# Pressure and the maximum atomic spin moment of Mn2AsBr (P3m1)

This section determines the pressure at which the maximum atomic spin moment of Mn2AsBr (P3m1) reaches 3.056 μB, within 0.020 μB, using rVV10 calculations in the unnamed code. Calculations are available only at the settings 0, 1, 2, 3 and 4 GPa.

The search begins at 2 GPa, where the result is 3.322 μB.

The result lies above the target. Since one run alone does not indicate the direction, a second run follows at 1 GPa, giving 3.424 μB.

Following a straight line through the two latest results leads to about 4.6 GPa. The nearest setting, 4 GPa, produces 3.062 μB.

This is within the tolerance, and the search ends after three runs.